### Finding the pressure at which NbBiO4 (I-4m2) reaches a target volume per atom

The question addressed here is which pressure brings the volume per atom of NbBiO4 (I-4m2) to 15.3 Å³, to within 0.1 Å³, and it is answered by a series of SevenNet-l3i5 calculations with SevenNet 0.13.0. Runs are available at 0, 5, 10, 15 and 20 GPa and at no other setting.

The search opens with a run at 0 GPa, which gives 16.3 Å³. As the current result is too high and pressure lowers the volume per atom, the search continues on the side this indicates, with 10 GPa. That run gives 15.3 Å³. The target of 15.3 Å³ is thus met within the tolerance, which concludes the search.